**A search of crystals of space group C2/m for a given volume per atom**

The volume per atom is to be calculated with rev-vdW-DF2 in Quantum ESPRESSO 7.5, one crystal at a time, until one of 11 crystals of space group C2/m is found with a value of 20.851 Å³, within 0.500 Å³. Known values of the mean atomic mass for the candidates are as follows.

| candidate | mean atomic mass (u) |
|---|---|
| NiAsSe3 | 74 |
| Bi2Te2O | 138 |
| Tl2SnTe3 | 152 |
| AlBN2 | 16 |
| Si3PbC | 61 |
| PtSnS4 | 74 |
| Sn2OF2 | 58 |
| Zr2TiWSe8 | 87 |
| Zr3HfS8 | 59 |
| BiSbTe2Se | 133 |
| GaInBr2Cl2 | 69 |

A guide for the search comes from earlier results for crystals of space group C2/m. Within this group, a higher mean atomic mass mostly goes with a larger volume per atom. The first candidate is Si3PbC, with a volume per atom of 18.535 Å³. Because the last result falls short of the target, NiAsSe3 is taken next for its higher mean atomic mass of 74 u. Its result is 21.149 Å³. The result matches the target of 20.851 Å³ within the tolerance, and this crystal is the one sought. The search ends after two runs.